At which biaxial strain in the (0001) plane does the volume per atom of Hf3V3Al6C10 (P-3m1) reach 10.68 Å³, within 0.02 Å³? We answer this with PBEsol calculations in Quantum ESPRESSO 7.5. Only the settings -2.25, -1.5, -0.75 and 0 % are available for runs.

A first run at 0 % gives 10.80 Å³. The value is too high. Since stretching a crystal usually gives it more volume, the next setting to try is -0.75 %, which gives 10.69 Å³. That is close enough to the target of 10.68 Å³, and we are done after two runs.